### Adjustment of pressure to meet a volume per atom specification for Ba2TiTaO6 (Fm-3m)

The task is to locate the pressure at which Ba2TiTaO6 (Fm-3m) reaches a volume per atom of 13.01 Å³, with a tolerance of 0.02 Å³. Calculations were done with PBEsol in VASP. Only the following settings can be checked: 0, 1.5, 3 and 4.5 GPa.

Starting at 0 GPa yields 13.07 Å³. Current result: too high. It is known that pressure lowers the volume per atom. That points to 1.5 GPa, which gives 12.96 Å³. Result of the search: no setting found. The target, 13.01 Å³, falls between the values for the neighbouring settings 0 GPa and 1.5 GPa, and neither is close enough. 1.5 GPa is nearer, at 12.96 Å³. Interpolating linearly, the target would be reached at about 0.8 GPa.